For Mg3Al2O6 (R3m), the question is which pressure gives a volume per atom of 10.23 Å³, to within 0.04 Å³. It is answered with PBE+D3 calculations in SIESTA 5.4.2. Runs can be performed only at 0, 4, 8 and 12 GPa.

The first run, at 0 GPa, gives 10.74 Å³. The value so far is too high. Since pressure lowers the volume per atom, the next setting is 4 GPa, which gives 10.47 Å³. A straight line through the last two runs reaches the target at about 7.6 GPa. The nearest available setting is 8 GPa, which gives 10.22 Å³. This is within the tolerance, so the search ends.